For Zn2PdPt (Pmmm), the biaxial strain in the (001) plane was sought at which the strain normal to the plane equalled -1.3 % to within 0.2 %. The strain normal to the plane was calculated with WC using SIESTA. Only the settings -2, -1, +1 and +2 % were accessible to the calculations.

The initial setting was +2 %, for which -1.6 % was obtained. The current value was too low, and because a crystal that is stretched in a plane usually gets thinner across it, the search turned to the side this implied. At -1 % the result was 1.0 %.

As the target was between the results obtained at -1 % and +2 %, the setting +1 % was tried next, giving -0.8 %. The search therefore found no suitable setting. Of the two neighbouring settings +1 % and +2 %, whose results lay on either side of the target of -1.3 %, +2 % was closer, with -1.6 %. Linear interpolation gave an estimate of about +1.6 %.

Every run mentioned above appears in the following table, arranged in the order of execution.

| strain (%) | normal strain (%) |
|---|---|
| 2 | -1.6 |
| -1 | 1.0 |
| 1 | -0.8 |